The question is at which pressure the elastic constant C12 of Ge (P6_3/mmc) reaches 36.06 GPa, within 1.00 GPa. I answered it with PBEsol calculations in VASP 6.6.1. Only the following settings are available for the runs: 0, 1.5, 3 and 6 GPa.

Starting at 6 GPa, the run gives 64.86 GPa.

Too high on the first try, and that try was already at one end of the range. So the remaining candidates all lie on one side, and the next run uses 1.5 GPa, giving 43.51 GPa.

Fitting a straight line to the last two runs suggests -0.1 GPa. The closest setting on offer is 0 GPa, and the result is 36.55 GPa.

The result is within the tolerance around the target, which ends the search after three runs.